The question was at which biaxial strain in its plane the band gap of HfSe2 (single layer) would reach 0.867 eV, within 0.004 eV. Calculations with revPBE in FLEUR MaX-R8.1 were used to answer it. Before these calculations, the structures had been relaxed with a different method, PBEsol. No settings other than -1, -0.5, 0, +0.5 and +1 % could be used for the runs.

At 0 %, the first calculation yielded 0.884 eV. As the result lay above the target and the direction was not yet known, a second run was made at +1 %. This gave 0.901 eV.

A linear estimate from the last two runs placed the target near -1.00 %. The run was made at the nearest available setting, -1 %, and gave 0.816 eV. The target lay between the results at -1 % and 0 %, so the next run was made at -0.5 %, between the two. It gave 0.866 eV. The result was therefore close enough to the target of 0.867 eV, and no further runs were made.

For reference, every run of this search is collected below in chronological order.

| strain (%) | band gap (eV) |
|---|---|
| 0 | 0.884 |
| 1 | 0.901 |
| -1 | 0.816 |
| -0.5 | 0.866 |